Which of 13 crystals that contain germanium has a minimum direct gap within 0.30 eV of 5.98 eV? Candidates are calculated one by one with mBJ in VASP 6.6.1. Geometries come from a prior relaxation with r2SCAN.

The mean atomic mass is already known for every candidate and is listed below.

```
candidate          mean atomic mass (u)
ZrTiGe2O6 (Pmm2)                     38
ZrTiGe2O6 (P4mm)                     38
WGeO5 (Pm)                           48
HfGeO4 (Cmmm)                        53
ZrSiGe2O6 (Pmm2)                     36
Ge3N2O3 (Cmc2_1)                     37
Zr3SiGe2N8 (Pm)                      40
CdSiGeSnO7 (P1)                      40
HfSiGeO6 (P2)                        42
Ag2GePbTe4 (Ama2)                   126
Sc2SiGeO7 (Cm)                       28
Si5Ge5Sn2 (Cm)                       62
Si2GeO6 (C2)                         25
```

The candidates are crystals that contain germanium. For such crystals that contain germanium, earlier results link a higher mean atomic mass with a smaller minimum direct gap in most cases. The choice relies on this link.

The first candidate is WGeO5, with a minimum direct gap of 1.92 eV.

Since the value is below the target, a crystal with a lower mean atomic mass is chosen next. This is Si2GeO6 (25 u), which gives 7.50 eV.

Fitting a straight line to the last two points gives a target mean atomic mass near 31 u. Sc2SiGeO7, with 28 u, is the nearest candidate left and gives 5.88 eV.

The value falls inside the tolerance. This is the crystal the search was for.